The mean nearest-neighbour distance of AlGaO3 (Cm) depends on the biaxial strain in the (100) plane. We look for the biaxial strain in the (100) plane at which it equals 1.839 Å, within 0.001 Å. All runs use PBEsol in VASP 6.6.1. Runs are possible only at the settings 0, +1, +2 and +3 %.

Step 1: run at +2 %. The value is 1.836 Å.

Physics helps here: stretching a crystal usually moves its atoms apart. The current value is too low. So we move to +3 %. Its result is 1.839 Å. That completes the search. The answer is +3 %, with a value of 1.839 Å, after two runs.